**Candidates among crystals of space group C2 for a chosen minimum optical phonon frequency**

Among 12 crystals of space group C2, one with a minimum optical phonon frequency of 125.55 cm⁻¹ (tolerance 4.00 cm⁻¹) is sought. The minimum optical phonon frequency is calculated candidate by candidate using PBEsol in VASP 6.6.1. For reference, the table below lists the mean nearest-neighbour distance of every candidate from previous calculations.

| candidate | mean nearest-neighbour distance (Å) |
|---|---|
| YScSi2O7 | 1.731 |
| Li2Ga2TeO3 | 1.953 |
| Ga2Cu2TeS3 | 2.317 |
| Si2SnO6 | 1.662 |
| Li2Ga2TeS3 | 2.357 |
| Li2Ga2TeSe3 | 2.467 |
| Zn2Cd2Te3Se | 2.575 |
| Ga2In3P5 | 2.414 |
| Al2Ag2SeS3 | 2.339 |
| Si3Ge3N8 | 1.763 |
| AlIn4As3N2 | 2.215 |
| B3SbO6 | 1.437 |

For crystals of space group C2, previous results suggest that the minimum optical phonon frequency is mostly lower when the mean nearest-neighbour distance is larger, and the candidates are chosen with this in mind.

The first calculation, for Ga2In3P5, gives a minimum optical phonon frequency of 80.08 cm⁻¹. The value is below the target. The next candidate has a smaller mean nearest-neighbour distance: Li2Ga2TeO3, at 1.953 Å, which gives 34.36 cm⁻¹. Against expectation, the value for Li2Ga2TeO3 is further from the target, so the mean nearest-neighbour distance is only part of the picture. As the result is too low, the search moves to a smaller mean nearest-neighbour distance, choosing B3SbO6 (1.437 Å). This gives 133.93 cm⁻¹. Since this lies above the target, the next candidate is YScSi2O7, with a larger mean nearest-neighbour distance of 1.731 Å. It gives 126.45 cm⁻¹. This is the crystal being sought, so the search ends here.